Finding the pressure that gives NiPtSi (half-Heusler) the wanted lattice parameter a

Using MACE with MACE-MPA-0, I searched for the pressure at which the lattice parameter a of NiPtSi (half-Heusler) comes to 5.562 Å, within 0.005 Å. For this check, the available settings are 0, 2.5, 5 and 10 GPa, so the answer has to come from one of those.

Starting point 0 GPa, result 5.620 Å. Pressure usually shortens the lattice parameters. Given that the value is too high, 2.5 GPa is the sensible next setting, and it gives 5.591 Å. Drawing a straight line through the last two results puts the target near 5.0 GPa. I ran the nearest setting, 5 GPa, and got 5.564 Å. That is within the tolerance, so the search stops here.